The question here is which strain along [010] under uniaxial stress gives GeSe (Pnma) a minimum direct gap of 1.063 eV, within 0.006 eV. It is answered by a series of sX-LDA calculations in VASP. Structural relaxation was done separately, with r2SCAN+rVV10, before the properties were calculated. Calculations are available only at the settings -1, -0.5, 0, +0.5 and +1 %.

The search begins at 0 %, where the result is 1.121 eV. The value is above the target, and one result alone does not indicate the direction to go. A second run at -0.5 % gives 1.094 eV. A straight line fitted to the previous two runs crosses the target at about -1.07 %. The next calculation uses the closest available setting, -1 %, and yields 1.066 eV. This is close enough to the target of 1.063 eV, and the search stops.